# Films that contain potassium selected by electron affinity

This section identifies which of 12 films that contain potassium has an electron affinity of 2.82 eV, within 0.10 eV. The electron affinity is calculated for one candidate at a time with r2SCAN in VASP 6.6.1.

The table below lists the band gap of each candidate, taken from earlier calculations.

| candidate | crystal structure | film | band gap (eV) |
|---|---|---|---|
| KCl(110) | rock salt | 11.0 Å | 5.1 |
| KTcO4(001) | I4_1/a | 6.3 Å | 3.9 |
| K2PtBr6(111) | Fm-3m | 18.3 Å | 1.5 |
| KLuS2(11-20) | R-3m | 4.0 Å | 3.5 |
| K2NaAlF6(110) | Fm-3m | 5.7 Å | 6.3 |
| RbKS3(100) | Cmc2_1 | 11.0 Å | 1.8 |
| KCSN(010) | Pbcm | 9.9 Å | 4.7 |
| K4HfCS6(010) | Imm2 | 5.7 Å | 2.2 |
| KAg2AsO4(100) | I-42m | 11.8 Å | 1.0 |
| KSbS2(001) | C2/c | 14.6 Å | 1.6 |
| KClO3(11-20) | R3m | 11.4 Å | 5.9 |
| KYS2(11-20) | R-3m | 4.1 Å | 3.6 |

Earlier calculations on films that contain potassium indicate that band gap and electron affinity mostly move in opposite directions: a larger band gap usually accompanies a smaller electron affinity. The candidates are chosen accordingly. For the first candidate, KCl(110), the calculation gives 0.93 eV. As the result falls short of the target, the next candidate has a smaller band gap. This is K4HfCS6(010), at 2.2 eV, which gives 1.96 eV. The value lies below the target. The search therefore moves to K2PtBr6(111), with a smaller band gap of 1.5 eV, and obtains 5.05 eV. Joining the two latest results by a straight line gives a band gap of roughly 2.0 eV for the target. Among those left, RbKS3(100) (1.8 eV) is nearest, and its result is 3.04 eV. The search ended without a match. The results so far and the rule that guided the search place the wanted crystal at a band gap between 1.8 eV and 2.2 eV, but none of the untried candidates lies in that range. The closest result was that of RbKS3(100), at 3.04 eV.